**Which strain along [0001] under uniaxial stress brings Er2Al3Cu (R-3m) to the wanted mean nearest-neighbour distance**

I searched for the strain along [0001] under uniaxial stress at which the mean nearest-neighbour distance of Er2Al3Cu (R-3m) is 2.835 Å, give or take 0.003 Å, using SevenNet-0 in SevenNet. Keep in mind that the calculations can only be done at -1.6, -0.8, 0, +0.8 and +1.6 %.

Starting at +1.6 %, the calculation gave 2.863 Å. With the current value too high, and given that stretching a crystal usually moves its atoms apart, the sensible next step was +0.8 %. It produced 2.849 Å. A straight line through the last two runs reaches the target at about 0.00 %. The nearest setting available is 0 %, which gave 2.837 Å. With that, the target of 2.835 Å is met within the tolerance, and the search is done.

For reference, here are all of these runs in a table, in the order they were done.

```
strain (%)  mean nearest-neighbour distance (Å)
1.6                                       2.863
0.8                                       2.849
0                                         2.837
```